Our question is which of 13 films that contain aluminium has a band gap of 2.496 eV, allowing a tolerance of 0.100 eV. We calculate the band gap with PBE in VASP, one candidate after another.

The mean nearest-neighbour distance of each candidate is already known from earlier calculations, and the table below lists it.

| candidate | crystal structure | film | mean nearest-neighbour distance (Å) |
|---|---|---|---|
| AlPt(110) | P2_13 | 10.4 Å | 2.553 |
| AlBiO3(100) | C2/m | 11.8 Å | 1.966 |
| Al4C3(10-11) | R-3m | 11.5 Å | 1.963 |
| MgAlPd2(110) | – | 9 Å, Al at the surface | 2.652 |
| Al4GaSb4As(010) | Cm | 8.7 Å | 2.597 |
| AlAs(110) | zinc blende | 8.1 Å | 2.456 |
| AlPd(110) | CsCl type | 4.4 Å | 2.600 |
| Al2CoNi(100) | I4/mmm | 6.1 Å | 2.452 |
| ScAl2GaN4(010) | Cm | 4.9 Å | 1.873 |
| AlBN2(11-20) | R3m | 8.6 Å | 1.598 |
| AlIn2(001) | – | 14 Å, Al at the surface | 3.198 |
| Al2Ni(001) | Immm | 8.0 Å | 2.570 |
| Al4AsP3(010) | Cm | 9.8 Å | 2.368 |

We can let earlier results guide the search. Among films that contain aluminium, those with a larger mean nearest-neighbour distance have mostly shown a smaller band gap.

For ScAl2GaN4(010), the first candidate, the result is 1.672 eV. Since the result is too low, the next candidate should have a smaller mean nearest-neighbour distance. AlBN2(11-20), at 1.598 Å, gives 2.458 eV. With this result we have found the crystal we were after, and no further calculations are needed. In total, the search for 2.496 eV took two runs.